Here the aim is to find, among 11 crystals of space group P4/mmm that contain nitrogen, one with a maximum zone-centre phonon frequency without LO shift of 478 cm⁻¹, within 10 cm⁻¹. The calculations use LDA in SIESTA and cover one candidate at a time. The following table collects known values. It lists the volume per atom of each candidate, as found in earlier calculations.

| candidate | volume per atom (Å³) |
|---|---|
| ScBN2 | 8.918 |
| ScAlN2 | 9.711 |
| Ca2MgAsN | 18.362 |
| YInN2 | 13.399 |
| ScInN2 | 11.725 |
| Ca2MgPN | 17.871 |
| V2CN | 8.473 |
| Mn2GaNiN | 10.254 |
| LiAu2N | 16.756 |
| YScN2 | 12.588 |
| Ca2MgSbN | 19.657 |

For crystals of space group P4/mmm that contain nitrogen, a larger volume per atom mostly goes with a lower maximum zone-centre phonon frequency without LO shift. The search uses this as a guide. The first calculation is for Ca2MgAsN. Its maximum zone-centre phonon frequency without LO shift is 571 cm⁻¹. The result is too high. The next candidate is Ca2MgSbN, with a larger volume per atom of 19.657 Å³. It gives 473 cm⁻¹. That matches the target. No further crystal needs to be checked.